## Selecting from crystals that contain zinc by effective hole mass

The search covers 14 crystals that contain zinc, with an effective hole mass of 0.09 mₑ, within 0.02 mₑ, as the aim. One candidate at a time is calculated with HSE06 in VASP. For each candidate the band gap is known from earlier calculations and appears in the following table.

\begin{tabular}{lr}
\hline
candidate & band gap (eV) \\
\hline
Zn2SeS (P-4m2) & 2.700 \\
ZnGeO3 (R-3) & 4.450 \\
ZnSiBiSb (I2\_12\_12\_1) & 0.407 \\
ZnInCdCuS4 (I-4) & 1.814 \\
ZnSiSbAs (I2\_12\_12\_1) & 1.066 \\
ZnS (wurtzite) & 3.359 \\
ZnGeSbP (I2\_12\_12\_1) & 0.758 \\
MgZnCd2Te4 (Pm) & 1.944 \\
CsZnP (P-6m2) & 1.463 \\
Zn4AlGaAg2Se8 (Amm2) & 1.972 \\
ZnIn2S4 (P-42m) & 2.584 \\
MgZn3Se4 (P-4m2) & 2.599 \\
Zn4Ge2SnPbAs8 (C2) & 0.619 \\
ZnGeN2 (R-3m) & 2.149 \\
\hline
\end{tabular}

The choice is guided by earlier results for crystals that contain zinc, in which the effective hole mass is mostly larger where the band gap is larger.

1. Starting with ZnGeN2, the result is 0.60 mₑ.
2. Since the result is too high, ZnGeSbP is taken next, with its smaller band gap of 0.758 eV. It gives 0.14 mₑ.
3. A straight line through the last two results puts the target at a band gap of about 0.607 eV. Of the crystals left, Zn4Ge2SnPbAs8 comes nearest, at 0.619 eV, and gives 0.10 mₑ.

This is the crystal in question, and no further candidates need be examined.